# Picking out one of the crystals that contain aluminium with a given longitudinal speed of sound

Among 12 crystals that contain aluminium, which one has a longitudinal speed of sound of 4.619 km/s, within 0.070 km/s? We calculate the longitudinal speed of sound one candidate at a time with GFN1-xTB in tblite.

Each candidate's volume per atom is already known from earlier calculations, and the table below lists them:

```
candidate,structure,volume per atom (Å³)
Al6As5P,Pm,21.59
AlIn6As2P5,R3m,25.92
Al5AsP4,I-4,21.44
Al4GaIn3As2P6,Cm,23.17
AlGa6As5P2,Cm,23.23
Al3AsP2,I-4m2,21.46
AlGaAsP,I2_12_12_1,22.21
AlGa3SbAs2P,Cm,24.13
GaAl3As4,P3m1,22.23
Al2AsP,P2_13,19.45
Al4SbP3,P-43m,22.10
Al2AsP,R-3m,16.79
```

Earlier results for crystals that contain aluminium show that a larger volume per atom mostly goes with a lower longitudinal speed of sound, and we use that to pick the next candidate. The first calculation is for Al3AsP2, and the result is 6.414 km/s. We're above the target, so we pick AlIn6As2P5, whose volume per atom of 25.92 Å³ is larger. That gives 4.427 km/s. Since that is too low, AlGa3SbAs2P, with a smaller volume per atom of 24.13 Å³, is next. Result: 4.578 km/s. This is the one we wanted, and the search ends after three runs.